### Reaching a wanted mean nearest-neighbour distance in Cd5PbSe6 (P3m1): a scan of the biaxial strain in the (0001) plane

The question here is which biaxial strain in the (0001) plane brings the mean nearest-neighbour distance of Cd5PbSe6 (P3m1) to 2.720 Å within 0.002 Å. It is answered with PBE calculations in VASP 6.6.1. The choice is limited to -1.2, 0, +1.2 and +2.4 %, because runs were possible only at these settings.

We start at -1.2 %, which gives 2.693 Å.

Up to this point the value was too low. It is known that stretching a crystal usually moves its atoms apart, so the search moved to +1.2 % and obtained 2.721 Å.

With 2.721 Å at +1.2 %, the target is met after two runs.

If the runs are interpolated, the setting for exactly 2.720 Å is about +1.11 %.